# Setting the mean nearest-neighbour distance of Cu3Au (Cu3Au type) by adjusting the strain along [001] under uniaxial stress

Which strain along [001] under uniaxial stress brings the mean nearest-neighbour distance of Cu3Au (Cu3Au type) to 2.615 Å, within 0.001 Å? PBEsol calculations in the unnamed code give the answer. Calculations can be done at 0, +0.5, +1 and +1.5 % and at no other settings.

A first run at 0 % yields 2.626 Å. Because the first run already sits at the end of the available range and its result is too high, the search continues on the one remaining side with +0.5 %, which yields 2.620 Å. Drawing a straight line through the last two results puts the target near +0.92 %. The closest available setting is +1 %, which gives 2.615 Å. That is close enough to the target of 2.615 Å, and the search stops after three runs.